**Finding the pressure that gives ScAlO3 (R32) a chosen lattice parameter a**

Calculations with PBEsol in Quantum ESPRESSO 7.5 are used to find out at which pressure the lattice parameter a of ScAlO3 (R32) equals 5.0382 Å, within 0.0030 Å. Only the following settings are available for runs: 0, 2, 4 and 8 GPa.

The first run, at 0 GPa, gives 5.0638 Å. At this stage the value is too high. Physics helps with the next step: pressure usually shortens the lattice parameters. We therefore choose 4 GPa, which gives 5.0372 Å.

This result is close enough to the target of 5.0382 Å, and we stop here after two runs. Interpolated between the runs, the value would equal 5.0382 Å at roughly 3.85 GPa.